This search examines 9 crystals of space group Pnma that contain silicon for a linear thermal expansion coefficient at 300 K of 19.6 ×10⁻⁶/K, with a tolerance of 0.5 ×10⁻⁶/K. Each candidate is calculated individually with PET-OMAD-S, using UPET.

Earlier calculations provide the shear modulus for every candidate, as given in the following table.

\begin{tabular}{lr}
\hline
candidate & shear modulus (GPa) \\
\hline
PdSi & 60 \\
Ba2Si & 13 \\
ZrPtSi & 93 \\
ZrMoSi & 106 \\
NbPdSi & 80 \\
Ca2Si & 23 \\
HfPdSi & 90 \\
LuPtSi & 55 \\
HfWSi & 118 \\
\hline
\end{tabular}

Earlier results for crystals of space group Pnma that contain silicon show that those with a higher shear modulus mostly have a smaller linear thermal expansion coefficient at 300 K. This guides the choice of candidates.

1. Starting with HfPdSi, one obtains a linear thermal expansion coefficient at 300 K of 8.9 ×10⁻⁶/K.
2. This is too low, so a crystal with a lower shear modulus is taken next. The choice is Ca2Si, with a shear modulus of 23 GPa, and it gives 19.5 ×10⁻⁶/K.

This crystal therefore meets the target of 19.6 ×10⁻⁶/K, and the search concludes after two runs.